The aim is to locate the biaxial strain in the (0001) plane for which the Fermi velocity of SnTeSe (P3m1) comes to 7.45 ×10⁵ m/s within 0.04 ×10⁵ m/s, using PBE+D3(BJ) in VASP. The choice is restricted to -2, -1, 0, +1 and +2 %, since those are the only settings at which runs can be made.

Starting at 0 %, the calculation yields 7.25 ×10⁵ m/s.

The value is below the target. With only one run there is no way to know which direction helps, so a second calculation at -2 % follows and yields 5.92 ×10⁵ m/s.

Reversing direction after a step the wrong way, the run at +1 % gives 7.44 ×10⁵ m/s.

The result is within the tolerance, which ends the search after three runs.